For MnS (NiAs type), the question is which pressure gives a maximum atomic spin moment of 3.35 μB within 0.03 μB. It is answered with r2SCAN calculations, run in VASP 6.6.1. Before these calculations, the structures were relaxed with PBEsol. Only the settings 0, 2.5, 5, 7.5 and 10 GPa are available for runs.

The result of the first run, at 0 GPa, is 3.89 μB. The first run used a setting at one end of the available range, and its result was too high. Only settings on one side of it remain, so the next run uses 5 GPa, which gives 3.50 μB. Following a straight line through the last two runs, the target lies near 6.9 GPa. The next run uses 7.5 GPa, the nearest setting, and gives 3.36 μB. This is close enough to the target to fall within the tolerance, and the search finishes with three runs.